In this section, the share of Zn replaced by Mg was sought at which the Young's modulus of Zn4Cd4Te5Se3 (Pm) reached 44 GPa to within 1 GPa. The runs were made with PET-OMat-S in UPET. No settings other than 25, 50, 75 and 100 % could be used for the runs.

Starting at 100 %, the calculation gave 36 GPa. The opening run sat at the limit of the available settings and fell short of the target. With every remaining setting lying on one side, 75 % followed and gave 38 GPa. Moving further in the same direction, to 50 %, gave 41 GPa, since the last step had not gone far enough. A linear estimate from the last two runs placed the target near 25 %. The run was made at the nearest available setting, 25 %, and gave 44 GPa. This lay within the tolerance of the target, and the search ended there after four runs.